Identification of a crystal with a given formation energy among crystals of space group P-3m1

The aim was to identify, among 11 crystals of space group P-3m1, a crystal whose formation energy equals -0.472 eV/atom to within 0.100 eV/atom. Calculations at the SevenNet-l3i5 level were run with SevenNet 0.13.0 for one candidate at a time. Known values of the mean atomic mass for the candidates are listed as follows.

| candidate | mean atomic mass (u) |
|---|---|
| MnNiAs2 | 65.9 |
| MnNiSb2 | 89.3 |
| ScTaS2 | 72.5 |
| La2YAl3O9 | 39.4 |
| Na2AlGaO4 | 25.8 |
| LaAl2Ge2 | 67.6 |
| MnNiP2 | 43.9 |
| MnNiBi2 | 132.9 |
| VMoN2 | 43.7 |
| Na3Ta2NbO9 | 44.5 |
| In3Te2S | 105.3 |

For crystals of space group P-3m1, it was found earlier that the formation energy is mostly higher where the mean atomic mass is higher. This trend is used in selecting candidates.

1. A first calculation for Na2AlGaO4 gave -1.860 eV/atom.
2. The value falls short of the target. Accordingly, LaAl2Ge2, whose mean atomic mass is higher at 67.6 u, was calculated next and yielded -0.484 eV/atom.

This crystal meets the tolerance and is recorded as the result of the search, which required two runs.